**Crystals of space group R3m: screening for a target effective hole mass**

This entry records a search among 11 crystals of space group R3m for one with an effective hole mass of 0.665 mₑ, to within 0.030 mₑ. Candidates are calculated one after another using r2SCAN+rVV10 in VASP. For each candidate, the band gap is available from earlier work and is summarised here.

<table>
<tr><th>candidate</th><th>band gap (eV)</th></tr>
<tr><td>GeSb2Te3S</td><td>0.358</td></tr>
<tr><td>InBSbP</td><td>0.631</td></tr>
<tr><td>ScGeSbS4</td><td>0.566</td></tr>
<tr><td>Mg3CdSeS3</td><td>2.920</td></tr>
<tr><td>GaInSe3</td><td>0.730</td></tr>
<tr><td>GeBiSbSe4</td><td>0.313</td></tr>
<tr><td>GeSb2Te2S2</td><td>0.834</td></tr>
<tr><td>CdPbSeS</td><td>0.980</td></tr>
<tr><td>Mo4TeS7</td><td>1.017</td></tr>
<tr><td>HgPbS2</td><td>1.048</td></tr>
<tr><td>MgPbS2</td><td>1.435</td></tr>
</table>

The choice is guided by a trend seen in earlier results for crystals of space group R3m: where the band gap is larger, the effective hole mass is mostly larger as well. The first calculation, for MgPbS2, yielded 0.734 mₑ. Too high. Following the rule of thumb, HgPbS2 was chosen next for its smaller band gap of 1.048 eV, and it gave 0.831 mₑ. The rule of thumb did not hold for HgPbS2, whose result lies further from the target. The band gap alone is not decisive, so the search proceeds. As the value is too high, the search moved to a smaller band gap, choosing ScGeSbS4 (0.566 eV). The calculation gave 0.651 mₑ. The result matches the target of 0.665 mₑ, so this is the crystal that was looked for. The search took three runs.